# Search of crystals of space group P3m1 that contain nitrogen for a specified value of elastic constant C33

Among 15 crystals of space group P3m1 that contain nitrogen, which one has an elastic constant C33 of 98 GPa, to within 10 GPa? Candidates are calculated one after the other with PET-OMat-S in UPET.

The formation energy of each candidate is known from earlier calculations and is listed below.

```
candidate,formation energy (eV/atom)
CdGePN,0.0854
NbVN,-0.8312
InBSbN,0.1462
ZrHfCrN3,-1.3539
CdGeSbN,0.2517
HfNb2CN2,-1.0493
In6SbAsP2N2,0.0775
AlWCN,-0.2555
CdGeBiN,0.3517
MoSiN2,-0.6242
Ta3NbC2N2,-0.3967
Al2B2AsN3,-0.6488
GePbAsN,0.2111
CdGeAsN,0.1150
HfNbCrN3,-1.0736
```

Previous calculations on crystals of space group P3m1 that contain nitrogen show a tendency for the elastic constant C33 to be lower when the formation energy is higher. This tendency informs the choice of the next candidate.

1. In6SbAsP2N2 is taken as the first candidate. The calculated elastic constant C33 is 118 GPa.
2. Since the result exceeds the target, the next candidate should have a higher formation energy. InBSbN, at 0.1462 eV/atom, is selected and yields 183 GPa.
3. Against the expected trend, InBSbN lies further from the target than before. The formation energy evidently does not determine the result alone, and the search proceeds. As the result is too high, a candidate with a higher formation energy is taken next. For CdGeSbN (0.2517 eV/atom), the calculation gives 107 GPa.

With this result the search is complete after three runs. The crystal matches 98 GPa within the tolerance.